The question here is which of 11 crystals that contain silver has a minimum optical phonon frequency of 61.6 cm⁻¹, within 2.0 cm⁻¹. The minimum optical phonon frequency is calculated one candidate at a time with vdW-DF-C09 in SIESTA.

Previous calculations have established the bulk modulus of each candidate. These values are collected here.

| candidate | bulk modulus (GPa) |
|---|---|
| In3AgSb2Te2 (P-4m2) | 43.58 |
| CdAg2S2 (P-3m1) | 89.60 |
| MgScAg2 (Heusler) | 87.16 |
| MgInAg2 (Heusler) | 80.39 |
| MgCdAg2 (Heusler) | 85.94 |
| InCu2Ag (F-43m) | 131.53 |
| MgAlAg2 (Heusler) | 91.92 |
| In4CuAg (I422) | 69.53 |
| LaMgAg2 (Heusler) | 67.13 |
| AgIO4 (I-42m) | 49.11 |
| Ag2PbS2 (P-3m1) | 72.54 |

The choice of candidates is guided by earlier results for crystals that contain silver, in which a higher bulk modulus mostly came with a higher minimum optical phonon frequency. The first candidate is In3AgSb2Te2, and its minimum optical phonon frequency comes out as 28.5 cm⁻¹. To bring the value up, we go to a higher bulk modulus. The candidate Ag2PbS2, at 72.54 GPa, gives 60.6 cm⁻¹. This crystal therefore meets the requirement, which completes the search.